# Screening of crystals that contain cobalt by longitudinal speed of sound

This section searches 13 crystals that contain cobalt for a longitudinal speed of sound of 4.518 km/s, with a tolerance of 0.040 km/s. Each candidate is calculated in turn with EAM using LAMMPS.

The volume per atom of the candidates, as obtained in earlier calculations, is summarised in the following table.

```
candidate    structure  volume per atom (Å³)
Fe3CoNiPd           Cm                12.130
FeCo2Ni           P4mm                11.188
CoAg              Fdd2                14.275
FeCo2Ni4Pt        P4mm                11.284
Fe3CoNiPd         Amm2                12.123
CoNi6Pt          Fm-3m                11.129
CoCu          I4_1/amd                11.422
Co2Ni5Pt        I4/mmm                11.194
Co3Pd3PtW        P-4m2                13.698
Fe3CoNiPt         Amm2                11.610
Fe2Co3Pt3         P4mm                12.380
Co5Ni2Cu          P3m1                11.178
Fe2Co5NiPt8      I-42m                12.832
```

Among crystals that contain cobalt, a larger volume per atom mostly goes with a smaller value of longitudinal speed of sound, according to earlier results. The search makes use of this. The search starts with Co3Pd3PtW, whose longitudinal speed of sound comes out as 4.661 km/s. Too high a value calls for a larger volume per atom, so CoAg (14.275 Å³) follows. It gives 4.526 km/s. The crystal therefore meets the requirement, and no further candidate is examined.